The aim was to find the biaxial strain in the (001) plane that brings the volume per atom of BAsO4 (I-4) to 11.64 Å³, within a tolerance of 0.04 Å³, on the basis of PBE+D3(BJ) calculations carried out in CP2K. Runs can be carried out only at -3, -1.5, 0, +1.5 and +3 %, with no intermediate settings.

A first calculation at −3 % gives a value of 11.09 Å³. With the current value too low, the choice of the next setting follows from the fact that stretching a crystal usually gives it more volume. Accordingly, −1.5 % is calculated next and yields 11.28 Å³. The linear estimate based on the last two runs is about +1.3 %, and the closest setting that can be used, +1.5 %, gives 11.66 Å³. This agrees with the target of 11.64 Å³ within the tolerance, and the search therefore ends here.